We looked for the biaxial strain in the (0001) plane at which the band gap of Al4Sb3As (R3m) comes to 1.71 eV, give or take 0.02 eV. All runs were done with PBE0 in VASP 6.6.1. The structures used here come from an earlier relaxation with PBEsol. Runs exist for 0, +1, +2 and +3 % and for no other settings.

A first calculation at 0 % comes out at 1.78 eV.
An extreme setting was tried first. The value there is too high. Only one direction is left open. Setting +1 % is run next. It yields 1.71 eV.
That is within the tolerance, so the search stops here.